Calculations with PBE, run in VASP, are used here to find the strain along [100] under uniaxial stress that brings the transverse strain of Ba2ZrTaO6 (P4/mmm) to 0.254 % within 0.040 %. Runs are possible at -2, -1, +1 and +2 %, and at no other settings.

At +2 %, the starting point, the result is -0.438 %.
The result so far is too low, and physics points the way: a crystal that is stretched in one direction usually shrinks across it. Moving accordingly to +1 % gives -0.222 %.
Going by a straight line through the last two runs, the target should be near -1.2 %. The nearest setting, -1 %, produces 0.227 %.
That is within the tolerance, so the search ends after three runs.

The table below lists every run described above, in the order in which it was made.

| strain (%) | transverse strain (%) |
|---|---|
| 2 | -0.438 |
| 1 | -0.222 |
| -1 | 0.227 |